# Which of the crystals of space group Cm has the wanted effective electron mass

This page tracks a search among 14 crystals of space group Cm. The goal is an effective electron mass of 0.405 mₑ, give or take 0.030 mₑ. Candidates are calculated one by one with PBE in VASP. Earlier calculations cover the band gap of each candidate. The values are collected in this table.

| candidate | band gap (eV) |
|---|---|
| Al2Ga2InN5 | 1.5 |
| Mg2Zn3Cd2HgTe8 | 0.8 |
| Sc4Al2InN7 | 1.0 |
| Al2Ga3Sb2As2P | 0.3 |
| AlIn4AsP4 | 0.6 |
| Al4GaIn3As2P6 | 1.0 |
| Si7GeSn2 | 0.3 |
| Rb6AlInO6 | 1.9 |
| La4Lu2ScAlO12 | 3.5 |
| ScIn3N4 | 0.7 |
| Mg2ZnCdTe4 | 1.3 |
| Al5Ga3Sb8 | 0.3 |
| KScHg2F8 | 2.0 |
| Al2Cd3SnO8 | 0.7 |

The choice is guided by earlier results for crystals of space group Cm. They show that a larger band gap mostly comes with a larger effective electron mass. The first candidate is KScHg2F8. Its effective electron mass comes out as 0.840 mₑ. This is too high. So we pick a crystal with a smaller band gap: Al2Ga2InN5, at 1.5 eV. It gives 0.185 mₑ. From a linear estimate, the target sits at a band gap of about 1.7 eV. Rb6AlInO6 (1.9 eV) is the closest candidate left. We get 0.406 mₑ. This crystal matches the target within the tolerance. The search is done.